### A crystal among crystals with the zinc-blende structure that contain nitrogen with the target density

My goal was to find, among 8 crystals with the zinc-blende structure that contain nitrogen, one whose density comes to 12.15 g/cm³ within 0.20 g/cm³. I ran PET-MAD-S 1.6 calculations in UPET 0.3.1 for one candidate at a time.

I already had the mean atomic mass for all of them:

| candidate | mean atomic mass (u) |
|---|---|
| InN | 64.4 |
| TaN | 97.5 |
| NbN | 53.5 |
| BN | 12.4 |
| RuN | 57.5 |
| ScN | 29.5 |
| AlN | 20.5 |
| GaN | 41.9 |

Among crystals with the zinc-blende structure that contain nitrogen, a higher mean atomic mass has mostly gone with a higher density in earlier results. I let that steer which candidate to try.

The first candidate was ScN. Its density is 3.40 g/cm³. As the last result was too low, the search moved to a higher mean atomic mass and took TaN (97.5 u), giving 12.24 g/cm³. So this one fits, and I did not need to look further.